For AlAg (WC type), the strain along [0001] under uniaxial stress giving a Fermi velocity of 10.03 ×10⁵ m/s within 0.01 ×10⁵ m/s is sought by calculation (SCAN, VASP). All structures had been relaxed with PBE prior to the calculations. The calculations can be done at 0, +0.8, +1.6 and +2.4 % and at no other settings.

Starting at 0 %, the result is 10.12 ×10⁵ m/s. The starting setting was the end of the available range, and its value was too high. The search can move in one direction only. Next: +1.6 %, giving 10.10 ×10⁵ m/s. Same direction, further: run at +2.4 %, giving 10.04 ×10⁵ m/s. The target was 10.03 ×10⁵ m/s, and this result is within tolerance. Done.